# Screening crystals that contain manganese for a target degree of spin polarisation near the Fermi level

Calculations with PBE+D2 in Quantum ESPRESSO 7.5, done for one candidate at a time, are used to find which of 9 crystals that contain manganese has a degree of spin polarisation near the Fermi level of 50.9 %, within 2.0 %. With PBE, the crystal structures had been relaxed prior to the calculations reported here.

The following table lists the known mean atomic mass of every candidate.

| candidate | mean atomic mass (u) |
|---|---|
| MnCo7 (Cmm2) | 58 |
| MnPd2Sb (Heusler) | 97 |
| MnNi2Sb (Heusler) | 74 |
| MnSi (P2_13) | 42 |
| CaMnSi (P4/nmm) | 41 |
| MnCoNiPd (Pmmm) | 70 |
| MnSi (zinc blende) | 42 |
| LiMnC2O6 (R32) | 18 |
| Ti2MnFe (P4/mmm) | 52 |

Since earlier results for crystals that contain manganese show a lower degree of spin polarisation near the Fermi level mostly where the mean atomic mass is higher, the candidates are chosen with this in mind.

Starting with LiMnC2O6, the calculation gives 100.0 %.

This is too high, so a crystal with a higher mean atomic mass comes next: MnCo7, whose mean atomic mass is 58 u. It gives 41.2 %.

Next is Ti2MnFe, with a mean atomic mass of 52 u, closest among the remaining candidates to the estimate of 51 u from a straight line through the last two results. It gives 45.7 %.

Too low. Moving to a lower mean atomic mass, the next choice is MnSi (P2_13) (42 u), which yields 51.3 %.

The target is met by MnSi (P2_13), at 51.3 %.